Locating a crystal with a set mean nearest-neighbour distance among crystals that contain germanium

Task: find which of 13 crystals that contain germanium has a mean nearest-neighbour distance of 2.994 Å, within 0.040 Å. The mean nearest-neighbour distance is calculated for one candidate at a time with rSCAN in VASP.

The table below gives the mean atomic mass of every candidate, known in advance.

| candidate | structure | mean atomic mass (u) |
|---|---|---|
| Ba2GeSnO6 | P4/mmm | 56.20 |
| TiGeO4 | Cmmm | 30.75 |
| GeSb2Te4 | I-4m2 | 118.08 |
| SiGeO4 | I-4 | 27.45 |
| Si3GeC2 | Cm | 30.15 |
| V2GeC | P6_3/mmc | 46.63 |
| FeCoSiGe | P2_1 | 53.87 |
| AuGe4 | Ccce | 97.50 |
| TiGe | zinc blende | 60.25 |
| Nb2GeC | P6_3/mmc | 67.61 |
| Si2GeSnO8 | P1 | 31.29 |
| GeO2 | P3_121 | 34.88 |
| Ge5Sn4Pb | R3m | 104.52 |

For crystals that contain germanium, earlier results link a higher mean atomic mass to a mostly larger mean nearest-neighbour distance. The next candidate is chosen on that basis.

1. The first candidate is GeO2. Its mean nearest-neighbour distance comes out as 1.742 Å.
2. Since the result is below target, GeSb2Te4 is chosen for its higher mean atomic mass of 118.08 u. It gives 3.014 Å.

The value agrees with 2.994 Å within tolerance, which identifies this crystal as the one being searched for.